At which thickness of a film with (001) faces does Mg2ZnO3 (Immm) reach an ionisation energy of 4.364 eV, within 0.001 eV? This is determined by calculations with PBEsol in VASP. Calculations are available only at 4.5, 9, 13.5 and 17.9 Å.

The search starts at 4.5 Å, which gives 3.888 eV. 13.5 Å is run second. The first run used an extreme setting and gave too low a value, which leaves only settings on one side. The value for 13.5 Å is 4.364 eV. The result matches 4.364 eV within the tolerance. The search ends after two runs.